**A screen of crystals that contain bismuth by maximum zone-centre phonon frequency without LO shift**

Which of 12 crystals that contain bismuth has a maximum zone-centre phonon frequency without LO shift of 666 cm⁻¹, within 20 cm⁻¹? The maximum zone-centre phonon frequency without LO shift is calculated for one candidate at a time. The calculations use SevenNet-0+D3(BJ) in SevenNet. For each candidate, the mean nearest-neighbour distance has already been calculated. The values are collected below.

| candidate | structure | mean nearest-neighbour distance (Å) |
|---|---|---|
| Bi3SbTe4Se2 | Cm | 2.9859 |
| Bi2Sb4Te7Se2 | Cm | 2.9849 |
| LiTi2BiO6 | P4/mmm | 2.0762 |
| Cs4TaBiF12 | P-3m1 | 2.2956 |
| BiSbTeSe2 | R3m | 2.8992 |
| ScGa2BiO6 | R3 | 2.0076 |
| In2BiSbTe6 | R3m | 3.0008 |
| GaBi5Te5Se4 | P3m1 | 2.9567 |
| Cu2BiSbO4 | P2_1/m | 2.0350 |
| ScAl2BiO6 | P2_1/c | 1.8454 |
| LiZr2BiO6 | P4/mmm | 2.2210 |
| BiSbTe2S | R3m | 2.9697 |

Earlier results cover crystals that contain bismuth. In them, the maximum zone-centre phonon frequency without LO shift is mostly lower where the mean nearest-neighbour distance is larger. This helps decide which candidate to try. The first candidate is BiSbTe2S. Its maximum zone-centre phonon frequency without LO shift comes out at 214 cm⁻¹. Too low. The next candidate needs a smaller mean nearest-neighbour distance. That is LiZr2BiO6, at 2.2210 Å. Its result is 770 cm⁻¹. A straight line through the last two results puts the target at a mean nearest-neighbour distance of about 2.3610 Å. Among the crystals left, Cs4TaBiF12 comes nearest, at 2.2956 Å. It gives 653 cm⁻¹. The search ends here. This crystal is the one sought.